**Locating the share of Hf replaced by Zr that yields a desired band gap for HfSiO4 (P2)**

The aim is a band gap of 5.03 eV (tolerance 0.02 eV) for HfSiO4 (P2), to be reached by varying the share of Hf replaced by Zr. Calculations use revPBE in SIESTA. These calculations start from structures relaxed with PBEsol. No setting other than 0, 33.3, 66.7 and 100 % can be sampled.

A first calculation at 33.3 % returns 4.92 eV. The value is too low. To learn which way to move, a second run at 0 % is made, giving 5.02 eV. No further adjustment is required, as this result meets the tolerance.